Here, 12 crystals that contain antimony are candidates. One of them should have a band gap of 1.069 eV, within 0.080 eV. The candidates are calculated one by one with G0W0@r2SCAN, using VASP. Relaxation of the structures was done beforehand, with HSE06. The candidates are listed below, with their known mean atomic mass.

| candidate | structure | mean atomic mass (u) |
|---|---|---|
| Ba2BiSbO6 | R-3 | 70.1 |
| Ga4SbAs3 | Pm | 78.2 |
| TlSbF8 | Amm2 | 47.8 |
| B2SbAs | Cm | 54.6 |
| Al3Ga3Sb2As3P | Cm | 65.8 |
| BaSbO3 | R-3 | 61.4 |
| GaAlSb2 | P3m1 | 85.1 |
| Al4Sb2AsP | Cm | 57.2 |
| Ga4SbAs3 | P6_3mc | 78.2 |
| B4SbP3 | I-42m | 32.2 |
| B8SbAsP6 | Amm2 | 29.3 |
| Ga4SbP3 | P-43m | 61.7 |

It has been found for crystals that contain antimony that, where the mean atomic mass is higher, the band gap is mostly smaller. This guides the search.

A first calculation is made for Al4Sb2AsP. It gives 1.600 eV. The value is too high. The next candidate, Ba2BiSbO6, has a higher mean atomic mass (70.1 u). For it, 3.086 eV is obtained. The result for Ba2BiSbO6 moved away from the target. This goes against the rule of thumb. So the mean atomic mass is not all that counts. The search is continued. To bring the value down I chose GaAlSb2, with a higher mean atomic mass (85.1 u). It gives 1.043 eV. This is the crystal that was looked for, and the search ends.